For Si3Ge2SnC2 (P3m1), the density depends on biaxial strain in the (0001) plane. The aim is a value of 4.658 g/cm³, within 0.010 g/cm³. The calculations are done with PET-MAD-S 1.6 in UPET. The settings at which a calculation may be performed are restricted to -2, -1, 0, +1 and +2 %.

Start at 0 %. The result is 4.582 g/cm³. So far the result was too low. It is known that stretching a crystal usually lowers its density. That pointed to -2 % as the next setting. The run gave 4.725 g/cm³.

A linear estimate from the last two runs points to about -1.1 %. The run at -1 % is the nearest possible. Its value is 4.653 g/cm³. This result is within the tolerance. In total the search used three runs.